**Which share of Zn replaced by Be gives ZnTe (zinc blende) the wanted lattice parameter a**

Target: a lattice parameter a of 6.02 Å, within 0.02 Å, for ZnTe (zinc blende). Setting varied: share of Zn replaced by Be. Method: PBEsol in the unnamed code. No setting other than 0, 25, 50, 75 and 100 % can be run.

The search starts at 100 %, which gives 5.60 Å. The opening run, at an extreme setting, gave too low a value. That leaves settings on a single side. Next is 50 %, with a result of 5.84 Å. The direction was right, the step too small. At 25 %, further along, the value is 5.95 Å. A straight line through the last two runs reaches the target at about 9 %. The nearest available setting, 0 %, gives 6.07 Å. The search ends without a match. The neighbouring settings 0 % and 25 % give results on either side of 6.02 Å, both outside the tolerance. 0 % comes closest, with 6.07 Å. Linear interpolation puts the target at about 10 %.